## Finding the biaxial strain in the (001) plane that gives YIn2N3 (C2/c) a chosen volume per atom

For YIn2N3 (C2/c), we searched for the biaxial strain in the (001) plane at which the volume per atom equals 13.06 Å³ to within 0.04 Å³, using r2SCAN as implemented in VASP. Runs could be performed only at -4.5, -3, -1.5 and 0 %.

The search begins at -4.5 %, with a result of 12.48 Å³.

Our value is too low. We know that stretching a crystal usually gives it more volume, so the next setting to try is -3 %, and it yields 12.77 Å³.

The linear estimate based on the last two runs is about -1.5 %. At -1.5 %, the nearest setting available, the result is 13.06 Å³.

This is within the tolerance of the target, and the search ends here.